# Determination of the biaxial strain in the (001) plane at which FeCo2Ni3 (P2/m) attains a target density

The aim is to find the biaxial strain in the (001) plane at which the density of FeCo2Ni3 (P2/m) equals 9.501 g/cm³ to within 0.010 g/cm³. Calculations were performed with LDA in VASP. Calculations are available only at 0, +0.5, +1 and +1.5 %.

A first run was made at 0 %. It gives 9.531 g/cm³. The result is too high. The side of the next step is fixed by the fact that stretching a crystal usually lowers its density, and the run at +0.5 % gave 9.463 g/cm³. The search ends without a setting within the tolerance. The target of 9.501 g/cm³ falls between the results at 0 % and +0.5 %, which are neighbours. Of these, 0 % comes closest with 9.531 g/cm³. A linear estimate puts the target at about +0.22 %.